Finding a target minimum direct gap among crystals that contain phosphorus

We looked for a crystal among 12 crystals that contain phosphorus whose minimum direct gap is 1.921 eV, within 0.100 eV, calculating one candidate at a time using HSE03 in VASP. Be aware that the structures were not relaxed with the same method. The relaxation was done earlier with PBE.

We already know the mean atomic mass for all candidates, as shown below.

```
candidate  structure  mean atomic mass (u)
Al2AsP           R3m                 39.96
Li3PSe2S2       Fmm2                 34.23
OsP2            Pnnm                 84.06
Ga8AsP7        F-43m                 53.10
AlPO4         P6_3mc                 20.33
In4As3P           Cm                 89.38
In8SbP7           Cm                 78.57
GaP         wurtzite                 50.35
InPS4            I-4                 45.67
B4Sb3P         P-43m                 54.94
BP          wurtzite                 20.89
Al4Sb3P        P-43m                 63.02
```

Among crystals that contain phosphorus, a higher mean atomic mass has mostly gone with a smaller minimum direct gap in earlier results, and the search uses this.

A first calculation for OsP2 yields a minimum direct gap of 1.742 eV. The value falls short, which points to a crystal with a lower mean atomic mass. Next is In8SbP7 (78.57 u), giving 0.268 eV. The result for In8SbP7 moved away from the target, against the rule of thumb, so the mean atomic mass is not all that matters. The search continues. Since the value is too low, the next candidate should have a lower mean atomic mass. That is B4Sb3P, at 54.94 u, and it yields 1.255 eV. A straight-line estimate through the last two results lands at a mean atomic mass of about 39.00 u. Since Al2AsP, at 39.96 u, is closest among the rest, it was run next and gave 2.710 eV. The last two results, joined by a straight line, suggest a mean atomic mass of about 48.08 u. The nearest candidate still available is GaP at 50.35 u. It gives 1.902 eV. That settles it. This crystal is the one looked for, after five runs in total.